Which share of Li replaced by Na gives Li2O (antifluorite) the wanted density

At what share of Li replaced by Na does the density of Li2O (antifluorite) come to 2.266 g/cm³ within 0.010 g/cm³? I determined this with PBE calculations in CP2K. The available runs cover 0, 25, 50, 87.5 and 100 % and nothing in between.

At 100 % the result is 2.301 g/cm³. My first run used a setting at one end of the available range, and the value came out too high. That left only the settings on one side. I ran 50 % next, and it gave 2.116 g/cm³.

By a linear estimate from the last two runs, the target lies near 91 %. I run the closest available setting, 87.5 %, and get 2.264 g/cm³. That is within the tolerance, so I ended the search here after three runs.